This section determines the biaxial strain in the (001) plane that brings the volume per atom of SrRuO3 (I4/mcm) to 12.43 Å³, to within 0.02 Å³, using PBE as implemented in VASP. Calculations are available only at the settings -2.4, -1.6, -0.8 and 0 %.

A first calculation at −0.8 % gives a value of 12.30 Å³. At this stage the value was too low. It is known that stretching a crystal usually gives it more volume. The search therefore turned to 0 %, and the result was 12.42 Å³. Since this value is within the tolerance of the target value, no further runs are needed.